## Screening films that contain iron by net spin moment per atom

Using PBEsol in GPAW, I calculate the net spin moment per atom of 12 films that contain iron one at a time until one gives 2.5 μB within 0.1 μB. Earlier calculations provide the density of states near the Fermi level for each candidate, as follows.

| candidate | crystal structure | film | DOS within 0.2 eV of the Fermi level (states/eV per atom) |
|---|---|---|---|
| RbFe2As2(101) | I4/mmm | 7.2 Å | 0.79 |
| FeB4(001) | Pnnm | 9.0 Å | 0.26 |
| FeRu2Pb(110) | Heusler | 6.6 Å | 1.20 |
| FeNi5(110) | Pmmm | 8.0 Å | 1.23 |
| Fe3Co5Cu2(010) | – | 10 Å, Cu at the surface | 1.00 |
| FeNi2Pt(110) | Pmmm | 4.2 Å | 1.05 |
| NbFeO4(100) | Cmmm | 6.5 Å | 0.49 |
| FeRh(0001) | – | 9 Å, Fe at the surface | 1.58 |
| Fe3Ge(111) | Cu3Au type | 8.3 Å | 0.69 |
| RbZrFeAs2(100) | I-4m2 | 4.2 Å | 0.47 |
| FeW3(110) | Fm-3m | 6.5 Å | 0.99 |
| MnFe2Co(110) | P4/mmm | 3.9 Å | 1.48 |

In earlier results for films that contain iron, the net spin moment per atom mostly rises with the density of states near the Fermi level, so a higher density of states near the Fermi level points to a larger net spin moment per atom. I picked candidates on that basis. The first candidate is FeW3(110), with a net spin moment per atom of 0.4 μB. The last result falls short, so I turn to MnFe2Co(110), whose density of states near the Fermi level of 1.48 states/eV per atom is higher. This gives 2.5 μB. This crystal meets the target of 2.5 μB, which ends the search.